Biaxial strain in the (001) plane required for a target density in Si3Ge4C (Cm)

At which biaxial strain in the (001) plane does the density of Si3Ge4C (Cm) come to 4.37 g/cm³, within 0.01 g/cm³? Calculations with PET-MAD-S 1.6 in UPET are used to answer this. Only the following settings can be computed: -3.6, -2.4, -1.2 and 0 %.

The search begins at 0 %, which gives 4.30 g/cm³.

The last result is too low. Given that stretching a crystal usually lowers its density, the search moves to −1.2 %. This setting yields 4.37 g/cm³. This run is within the tolerance. No further settings are tried.